# Finding the pressure at which CuPt (R-3m) reaches a target basal-plane Drude plasma energy

This section seeks the pressure that brings the basal-plane Drude plasma energy of CuPt (R-3m) to 7.91 eV, within 0.02 eV. The calculations are done with PBEsol in the unnamed code. Within this work, runs are possible at 0, 5, 10, 15 and 20 GPa and at no other settings.

First, 20 GPa is tried, giving 8.31 eV. A value that is too high at an end of the range leaves just one direction to go. So the search moves to 15 GPa. This run gives 8.21 eV.

Drawing a straight line through the last two results puts the target at about 0.0 GPa, so the next run is at 0 GPa, the nearest setting available. It gives 7.90 eV. With this value inside the tolerance, the search is complete after three runs.